This section determines which strain along [100] under uniaxial stress brings the density of SiGeO4 (Cmmm) to 5.113 g/cm³ within 0.005 g/cm³, using rigid-ion Morse in LAMMPS 22 Jul 2025. Calculations are available only at -2, -1, 0, +1 and +2 %.

The search starts at 0 %, where the result is 5.141 g/cm³. So far the value is too high. It is known that stretching a crystal usually lowers its density. The next run accordingly used +2 % and obtained 5.089 g/cm³.

A straight line through the previous two results crosses the target at about +1.1 %. Taking the nearest available setting, +1 %, yields 5.115 g/cm³. This meets the target 5.113 g/cm³ within the tolerance, and no further run is needed.